## Which of the crystals that contain tin has the wanted minimum direct gap

11 crystals that contain tin. Looking for a minimum direct gap of 4.35 eV (within 0.10 eV). One calculation per candidate, PBE0@PBE in GPAW. Crystal structures: relaxed with PBEsol first. The values here were calculated on those. Candidates and their mean atomic mass, known in advance:

| candidate | mean atomic mass (u) |
|---|---|
| TaAlSn2O6 (P4/mmm) | 54.1 |
| Ge3Sn3N8 (R3) | 49.0 |
| SnSO (P2_13) | 55.6 |
| Si4SnC5 (I-4) | 29.1 |
| Ca2ZrSnO6 (Fm-3m) | 38.6 |
| SnSiO4 (C222_1) | 35.1 |
| SrCaSn2O6 (I-42m) | 46.1 |
| SnO2 (C2/c) | 50.2 |
| ZrSnPb2O6 (P4mm) | 72.0 |
| Ge5SnN8 (Pm) | 42.4 |
| BaCa2Sn3O9 (P4/mmm) | 47.8 |

For crystals that contain tin, a higher mean atomic mass mostly goes with a smaller minimum direct gap. That is from earlier results. We use it to pick the next candidate.

Started with Ca2ZrSnO6. Got 6.19 eV.

Too high. Next comes SnSO, whose mean atomic mass is higher at 55.6 u. Its result is 1.85 eV.

Linear estimate for mean atomic mass: 45.8 u. SrCaSn2O6 is closest among those left, with 46.1 u. Value 4.40 eV.

So this crystal meets the target of 4.35 eV. Search finished after three runs.